Finding the biaxial strain in the (001) plane that gives LiC (Immm) a chosen mean nearest-neighbour distance

The aim is to find the biaxial strain in the (001) plane that gives LiC (Immm) a mean nearest-neighbour distance of 1.716 Å, to within 0.001 Å. Runs with LDA in GPAW 26.7.0 settle the question. Runs are available only at the following settings: -0.8, 0, +0.8 and +1.6 %.

Starting at 0 %, the calculation gives 1.701 Å. Going to +0.8 % is the natural next step, because the value is too low and stretching a crystal usually moves its atoms apart. The run at +0.8 % gives 1.708 Å. Drawing a straight line through the last two results puts the target near +1.71 %. The closest setting on offer is +1.6 %, and it gives 1.715 Å. This is close enough to 1.716 Å, so no further runs are needed.